**The minimum direct gap of W2Se3S (single layer) as a function of the strain along the line at right angles to a shortest lattice vector under uniaxial stress**

For W2Se3S (single layer), the aim is a minimum direct gap of 1.579 eV, within 0.008 eV, and the quantity to be varied is the strain along the line at right angles to a shortest lattice vector under uniaxial stress. The calculations were carried out at the SCAN level in GPAW 26.7.0. Calculations are, however, available only at 0, +1, +2 and +3 %, so the answer must be drawn from these settings alone.

The calculation at 0 % returns 1.687 eV. +2 % is taken next, because the first run, made at the outermost setting, returned a value that was too high and so left only one direction open. The value at +2 % is 1.579 eV. As this is within the tolerance of the target, the search is complete, having required two runs in all.